### Crystals of space group Cmmm that contain oxygen screened for a target band gap

Which of the 12 crystals of space group Cmmm that contain oxygen reaches a band gap of 2.566 eV, within 0.090 eV? The candidates are calculated in turn with AM05, using Quantum ESPRESSO. Before the present calculations, all structures were relaxed with PBE.

The mean atomic mass is already known for each candidate and is listed below.

```json
[
  {"candidate": "SiGeO4", "mean atomic mass (u)": 27},
  {"candidate": "PtOsO4", "mean atomic mass (u)": 75},
  {"candidate": "NbRuO4", "mean atomic mass (u)": 43},
  {"candidate": "HfWO4", "mean atomic mass (u)": 71},
  {"candidate": "Ba3ZrSn2O9", "mean atomic mass (u)": 59},
  {"candidate": "VWO4", "mean atomic mass (u)": 50},
  {"candidate": "SiSn3O8", "mean atomic mass (u)": 43},
  {"candidate": "Sr3ZrSn2O9", "mean atomic mass (u)": 49},
  {"candidate": "YSc2Al3O9", "mean atomic mass (u)": 27},
  {"candidate": "Sc2Al3BiO9", "mean atomic mass (u)": 35},
  {"candidate": "SnSiO4", "mean atomic mass (u)": 35},
  {"candidate": "RuWO4", "mean atomic mass (u)": 58}
]
```

Earlier results for crystals of space group Cmmm that contain oxygen show that those with a higher mean atomic mass mostly have a smaller band gap. This guides the choice of the next candidate.

1. Starting with HfWO4, the band gap is found to be 0.000 eV.
2. Too low. We move to a lower mean atomic mass and take SiGeO4, whose mean atomic mass is 27 u. The result is 2.621 eV.

This crystal is therefore the one that was sought, and the search ends here.